Which of 10 crystals of space group P3m1 that contain ruthenium has a Fermi velocity of 2.87 ×10⁵ m/s, within 0.06 ×10⁵ m/s? To find out, we calculate the Fermi velocity of one candidate after another with PBE in FLEUR. The geometries were taken from an earlier relaxation with PBEsol. The following table lists the candidates together with their known mean atomic mass.

| candidate | mean atomic mass (u) |
|---|---|
| Co2NiRu | 69 |
| NiRh2Ru | 91 |
| NiIr2Ru | 136 |
| CoCuRu | 75 |
| RuMoSiC | 59 |
| HfRuN2 | 77 |
| CuPtIrRu | 138 |
| HfRuN | 98 |
| CuAgIrRu | 116 |
| AlCuIrRu | 96 |

Since earlier results for crystals of space group P3m1 that contain ruthenium show that a higher mean atomic mass mostly goes with a higher Fermi velocity, the mean atomic mass serves as a guide in this search.

A first calculation, for NiRh2Ru, yields 3.11 ×10⁵ m/s. To bring the value down, we go to a lower mean atomic mass. The candidate CoCuRu, at 75 u, gives 2.89 ×10⁵ m/s. The search is complete after two runs, with this crystal as the result.